For Ta2Co (I4/mcm), the biaxial strain in the (001) plane is sought at which the in-plane stress equals 4.18 GPa within a tolerance of 0.80 GPa. The calculations are done with PBE in VASP. Runs are possible at -2, -1, +1 and +2 %, and at no intermediate or other setting.

A first run is made at -1 %. It gives -4.32 GPa. The result so far is too low, and since more stretching needs more tensile stress, the setting +1 % is the appropriate next step. It gives 3.92 GPa. The target is thus met within the tolerance, and the search concludes after two runs.